### Crystals of two elements with a desired minimum direct gap

Using VASP 6.6.1 with TASK, we screen 13 crystals of two elements one by one for a minimum direct gap of 2.61 eV within 0.20 eV. Geometries come from an earlier relaxation with HSE06.

The mean atomic mass, already known, is listed for each candidate:

```
candidate,mean atomic mass (u)
WO3 (ReO3 type),58.0
ZnS (P6_3mc),48.7
SiC (P6_3mc),20.0
CdTe (zinc blende),120.0
SnO2 (rutile),50.2
HfO2 (Pca2_1),70.2
ZnTe (P6_422),96.5
InP (wurtzite),72.9
Al2Ru (Fddd),51.7
SnO2 (Fd-3m),50.2
BN (zinc blende),12.4
BaO2 (I4/mmm),56.4
BP (zinc blende),20.9
```

Among crystals of two elements, a higher mean atomic mass has mostly gone with a smaller minimum direct gap in earlier results, and this guides the search.

We start with Al2Ru, whose minimum direct gap comes out as 1.48 eV. To raise the result, the next candidate has a lower mean atomic mass: SnO2 (rutile) at 50.2 u, yielding 2.71 eV. This crystal fulfils the requirement, and the search is complete after two runs.